# Screening crystals with the wurtzite structure by band gap

This search goes through 10 crystals with the wurtzite structure looking for a band gap of 3.19 eV (tolerance 0.10 eV). Each candidate is calculated on its own, using PBEsol in FLEUR. Structures come from an earlier relaxation with PBE. The mean atomic mass of each candidate is already known:

| candidate | mean atomic mass (u) |
|---|---|
| LiCl | 21.2 |
| CdTe | 120.0 |
| HgTe | 164.1 |
| CuCl | 49.5 |
| CuI | 95.2 |
| InAs | 94.9 |
| HgSe | 139.8 |
| BeTe | 68.3 |
| BeSe | 44.0 |
| CuBr | 71.7 |

In earlier results for crystals with the wurtzite structure, those with a higher mean atomic mass mostly showed a smaller band gap. So we lean on the mean atomic mass when choosing.

The first run is LiCl, giving 5.72 eV.

The last result is above the target, so the search moves to a higher mean atomic mass. CuBr, with 71.7 u, gives 0.33 eV.

Going by a linear estimate, the target sits at a mean atomic mass of about 44.9 u. We ran BeSe (44.0 u), the closest left, and got 3.19 eV.

This one fits 3.19 eV within the tolerance, so the search ends here after three runs.